In this example, runs with HSE06 in the unnamed plane-wave code are made at different settings of thickness of a film with (110) faces until the ionisation energy of ZnBeTe2 (I-42d) lies within 0.02 eV of 6.10 eV. For this question, the available settings are 4.1, 6.2, 8.3 and 10.3 Å only.

We begin at 6.2 Å, which yields 5.88 eV.

The target is higher than this. A second run, at 4.1 Å, is needed to see in which direction to proceed, and it gives 6.10 eV. This meets the target of 6.10 eV within the tolerance. The search is complete.